**Adjustment of strain along [1-100] under uniaxial stress to reach a target density in ZrTaWC3 (P-3m1)**

The search concerns ZrTaWC3 (P-3m1) and asks which strain along [1-100] under uniaxial stress brings its density to 12.304 g/cm³, within 0.007 g/cm³. The answer is obtained from PBEsol calculations in GPAW. Calculations are available only at -2.4, -1.6, -0.8 and 0 %.

A first calculation at 0 % yields 12.162 g/cm³. The value obtained so far is too low. Since stretching a crystal usually lowers its density, the next setting is -1.6 %, which gives 12.256 g/cm³. A straight line through the two most recent results suggests the target near -2.42 %. The closest available setting is at -2.4 %, and there the value is 12.302 g/cm³. The result meets the target of 12.304 g/cm³ within the tolerance, so the search stops after three runs.